This section follows a search for the biaxial strain in the (0001) plane that gives ZnSiN2 (R3m) a band gap of 0.697 eV, within 0.010 eV, the band gap being calculated with PBE in VASP. The search is confined to the settings -1.6, -0.8, 0, +0.8 and +1.6 %, since these are the only ones at which a run can be made.

A first calculation at +0.8 % yields 0.514 eV. As the result is too low and one run is not enough to tell the direction, we try 0 % next, which gives 0.583 eV. Drawing a straight line through the last two points, one expects the target near -1.32 %. The run at -1.6 %, the nearest setting to this, yields 0.698 eV. That is close enough to 0.697 eV, so no further run is needed.

All of these calculations are gathered in the table that follows, in the order in which they were performed.

```
strain (%)  band gap (eV)
0.8                 0.514
0                   0.583
-1.6                0.698
```